**A screen of crystals of space group Cm for a target formation energy**

The search covers 10 crystals of space group Cm. Its aim is a formation energy of -0.273 eV/atom, within 0.040 eV/atom. Each step is one calculation with LDA in VASP.

Earlier calculations provide the mean nearest-neighbour distance for all candidates. The table gives them.

```
candidate    mean nearest-neighbour distance (Å)
Y3AlGaIn3N8                                 2.23
Bi3SbTe4S2                                  2.89
Ga6SbN5                                     1.96
Zn3SeS2                                     2.31
Al3B3As2N4                                  1.66
Si2Ge2SnPb                                  2.47
AlIn2As2P                                   2.44
GaAlAs2                                     2.43
Al2InN3                                     1.92
GaInCd3SnO8                                 2.04
```

This search draws on earlier results for crystals of space group Cm. In those, the formation energy was mostly higher when the mean nearest-neighbour distance was larger. The next candidate is chosen accordingly.

The calculation for Zn3SeS2 comes first. Its formation energy is -0.809 eV/atom.

The value is too low. The search moves to a larger mean nearest-neighbour distance. For Si2Ge2SnPb, with 2.47 Å, the result is 0.189 eV/atom.

If the last two results are joined by a straight line, the target corresponds to a mean nearest-neighbour distance of roughly 2.40 Å. Among those not yet calculated, GaAlAs2 (2.43 Å) is nearest, and the result is -0.381 eV/atom.

A result that is too low calls for a larger mean nearest-neighbour distance. The candidate AlIn2As2P has 2.44 Å. It yields -0.304 eV/atom.

The crystal matches the target within the tolerance. No further candidates are needed.